# Searching crystals that contain scandium for a target volume per atom

This search goes through 11 crystals that contain scandium looking for a volume per atom of 21.96 Å³, within 0.40 Å³. We run PET-OMAD-S in UPET 0.3.1 on one candidate at a time. Here is the mean atomic mass of each candidate, which we already know:

| candidate | structure | mean atomic mass (u) |
|---|---|---|
| ScAl3In2N6 | P31m | 37 |
| Sc2ZrAs2Se2 | Pmmm | 70 |
| ScTaGe2Pb2 | C2 | 131 |
| Sc2TaNbSe6 | R3 | 84 |
| ScIn3 | Cu3Au type | 97 |
| CsScF4 | I-4m2 | 42 |
| YScInN3 | Imm2 | 48 |
| Sc2Ni2Sn | P4/mbm | 65 |
| Y2ScInN4 | R-3m | 49 |
| Sc4CuRu3 | Im-3m | 68 |
| ScNbO4 | P-4m2 | 34 |

In earlier results for crystals that contain scandium, those with a higher mean atomic mass have tended to show a larger volume per atom, and we use that to choose the next candidate.

Our first calculation, for YScInN3, gives 12.69 Å³. Since we fell short, the next candidate is ScIn3, whose mean atomic mass is higher at 97 u. It comes out at 21.99 Å³. This crystal meets the target of 21.96 Å³, which completes the search.